The question was which of 11 crystals that contain titanium would reach a band gap of 3.3 eV, to within 0.1 eV. To answer it, the band gap was calculated for one candidate after another with PBEsol, using ABINIT. The atomic positions and cell shapes came from an earlier relaxation with PBE. The known mean atomic mass of the candidates is listed in the next table.

\begin{tabular}{lr}
\hline
candidate & mean atomic mass (u) \\
\hline
TiNb (CsCl type) & 70.39 \\
TiGe (P6\_3/mmc) & 60.25 \\
Ti3VSi3Ge (Pm) & 43.93 \\
Ba2HfTiO6 (Amm2) & 59.70 \\
TiVMnCo (P4mm) & 53.17 \\
TiO2 (P3\_121) & 26.62 \\
ZrTiO4 (P-4m2) & 33.85 \\
Ba2TiSnO6 (P4/mmm) & 53.72 \\
HfTiO4 (Pmmn) & 48.39 \\
MgTiO3 (R-3) & 24.03 \\
PbTiO3 (P4mm) & 60.61 \\
\hline
\end{tabular}

Among crystals that contain titanium, a higher mean atomic mass had mostly come with a smaller band gap in earlier results, so this trend was followed when picking candidates.

The search began with TiNb. Its band gap came out as 0.0 eV.

To bring the value up, a candidate with a lower mean atomic mass was needed. The choice was ZrTiO4, at 33.85 u, and its result was 2.3 eV.

Since the result was below the target, I moved to a lower mean atomic mass and took MgTiO3 (24.03 u). This gave 3.5 eV.

From a straight line through the last two results, the target corresponded to a mean atomic mass of about 25.67 u. Among the candidates left, TiO2 was nearest at 26.62 u. Its result was 3.3 eV.

The result was within the tolerance, so this crystal was the one looked for.